Among 9 crystals that contain beryllium, one with a formation energy of -0.206 eV/atom, within 0.020 eV/atom, is sought. Each candidate gets a separate BEEF-vdW calculation in VASP. The volume per atom of every candidate is known from earlier calculations:

```
candidate,volume per atom (Å³)
NaBeP (P6_3/mmc),17.226
NaBeSb (P6_3/mmc),23.591
BeS (P4_2/mnm),15.229
MgBeGe2As4 (I-4),23.185
MgBeSi2As4 (I-4),21.850
ZnBeGe2N4 (I-4),10.627
MgBePb2As4 (I-4),27.408
NaBeBi (P6_3/mmc),25.533
NaBeAs (P6_3/mmc),19.156
```

In earlier results for crystals that contain beryllium, those with a larger volume per atom mostly have a higher formation energy. The choice of candidate follows this trend.

The first candidate is NaBeSb, with a formation energy of -0.148 eV/atom. The value exceeds the target, which points to a smaller volume per atom. MgBeSi2As4, with 21.850 Å³, gives -0.202 eV/atom. This crystal fits the target, and no further candidates are needed.